We search 15 films that contain gallium for a surface energy of 0.371 J/m², within 0.070 J/m². Each candidate is calculated in turn with PBEsol in VASP 6.6.1.

The mean nearest-neighbour distance of each candidate is known from earlier calculations:

```
candidate           crystal structure    film  mean nearest-neighbour distance (Å)
Al3GaS6(010)                       Cm   3.6 Å                                 2.21
Al2GaP3(11-20)                   P3m1   9.7 Å                                 2.34
GaTlTe2(101)                   I4/mcm  10.5 Å                                 2.76
Ga3In2As3P2(010)                 Imm2   6.1 Å                                 2.46
Al2GaN3(11-20)                  P-3m1   5.8 Å                                 1.92
AlGa4Sb2As3(11-20)                R3m   8.3 Å                                 2.50
Ga2In3As3P2(11-20)                R3m   6.2 Å                                 2.48
ScGaN2(001)                     Fd-3m   8.7 Å                                 2.13
Ga2AsN(110)                      C2/m   3.4 Å                                 1.87
GaBSbAs(11-20)                    R3m   3.8 Å                                 2.16
GaCuO2(11-20)                P6_3/mmc   7.4 Å                                 1.86
GaInTeS2(010)                    Imm2   7.5 Å                                 2.43
GaAlSb2(010)                   Pmc2_1   7.5 Å                                 2.63
AlGa2As2P(010)                   Imm2   7.9 Å                                 2.39
GaAlN2(100)                    Pmn2_1   7.9 Å                                 1.86
```

Earlier results for films that contain gallium show that those with a larger mean nearest-neighbour distance mostly have a lower surface energy. This guides the choice.

The search begins with Al2GaN3(11-20). The calculated surface energy is 2.707 J/m². Too high. Next is GaTlTe2(101), whose mean nearest-neighbour distance is larger at 2.76 Å. The result is 0.371 J/m². This meets the target of 0.371 J/m². The search ends here.